Target: a strain normal to the plane of -0.7 % for Y2Si2O7 (C2/m), within 0.1 %. The setting to vary is the biaxial strain in the (100) plane. All runs use PBE in VASP 6.6.1. Only -1.6, -0.8, +0.8 and +1.6 % can be used. Other settings are not available for runs.

The opening run uses -1.6 %. It yields 1.3 %. The value so far is too high. It is known that a crystal that is stretched in a plane usually gets thinner across it. The next setting is therefore -0.8 %. It gives 0.7 %. The last two runs define a straight line. It meets the target near +1.07 %. The run is made at +0.8 %, the nearest setting, and gives -0.7 %. That is close enough to -0.7 %. No further runs are needed.